Target volume per atom of NiSi2 (fluorite) by varying the pressure

At which pressure does the volume per atom of NiSi2 (fluorite) reach 13.12 Å³, within 0.07 Å³? Calculations with PBE in GPAW answer this. The possible settings are 0, 5, 10, 15 and 20 GPa, and no others.

A first calculation at 0 GPa yields 13.49 Å³. So far the result is too high, and pressure lowers the volume per atom. The search therefore moves to 5 GPa, with 13.08 Å³. This lies close enough to the target of 13.12 Å³, and the search is complete after two runs. Interpolation between the runs gives about 4.51 GPa for exactly 13.12 Å³.